Using UPET with PET-OMAD-S, the transverse speed of sound is calculated for candidates from 16 crystals with the Heusler structure, one at a time, until one reaches 2.193 km/s within 0.040 km/s.

The candidates and their volume per atom, as obtained in earlier calculations, are tabulated below.

\begin{tabular}{lr}
\hline
candidate & volume per atom (Å³) \\
\hline
Sc2NiPd & 16.4 \\
HfAlCu2 & 14.5 \\
YCu2Sn & 17.5 \\
HfAlNi2 & 13.7 \\
YCu2Pb & 18.4 \\
TiAlCu2 & 13.2 \\
YInPd2 & 18.7 \\
LuInPd2 & 18.1 \\
ScInNi2 & 14.8 \\
LiAlAg2 & 15.2 \\
ZrAlCu2 & 14.7 \\
LuInCu2 & 16.9 \\
ScAlCu2 & 14.4 \\
RuWMo2 & 15.0 \\
TiNbRu2 & 14.8 \\
LiIn2Ru & 16.6 \\
\hline
\end{tabular}

In earlier work on crystals with the Heusler structure, those with a larger volume per atom were mostly found to have a lower transverse speed of sound. Candidates are picked with this in mind.

The first candidate is YInPd2, whose transverse speed of sound comes out at 1.830 km/s. This is too low, so a crystal with a smaller volume per atom comes next: LuInCu2, whose volume per atom is 16.9 Å³. It gives 1.896 km/s. The result lies below the target. The next choice, LiAlAg2, has a smaller volume per atom of 15.2 Å³ and gives 2.195 km/s. This crystal is therefore the one being looked for.